Using MACE 0.3.16 with MACE-MPA-0, runs at several values of the biaxial strain in the (0001) plane are made until the in-plane stress of Mg2Ga3InO8 (R-3m) is within 0.500 GPa of -5.465 GPa. Runs are available only at the following settings: -1.6, -0.8, +0.8 and +1.6 %.

A first run at -0.8 % yields -2.572 GPa. The value so far is too high. Since more stretching needs more tensile stress, the next setting to try is -1.6 %, and it gives -5.250 GPa. This result is close enough to the target of -5.465 GPa, and the search stops after two runs.